The search covers 9 crystals of two elements, with the goal of a Fermi velocity of 11.8 ×10⁵ m/s to within 0.3 ×10⁵ m/s. Candidates are calculated one by one with r2SCAN as implemented in Quantum ESPRESSO 7.5.

The following table gives the known mean atomic mass of every candidate.

\begin{tabular}{lrr}
\hline
candidate & structure & mean atomic mass (u) \\
\hline
LaPd & Cmcm & 122.66 \\
CaAg & Cmcm & 73.97 \\
V2Cl & C222 & 45.78 \\
WN & wurtzite & 98.92 \\
LaPt & Cmcm & 167.00 \\
V2H & C222 & 34.30 \\
BP & rock salt & 20.89 \\
BP & NiAs type & 20.89 \\
MgSi & Cmcm & 26.20 \\
\hline
\end{tabular}

For crystals of two elements, earlier results show a general trend: where the mean atomic mass is higher, the Fermi velocity is mostly lower. This trend guides the choice.

For the first candidate, LaPt, the calculated Fermi velocity is 5.8 ×10⁵ m/s. The result lies below the target, so the search turns to CaAg, whose mean atomic mass of 73.97 u is lower. Its calculated value is 6.0 ×10⁵ m/s. This is too low, so the next candidate should have a lower mean atomic mass: BP (rock salt), with 20.89 u. It gives 11.9 ×10⁵ m/s. This crystal meets the target of 11.8 ×10⁵ m/s within the tolerance, and the search ends after three runs.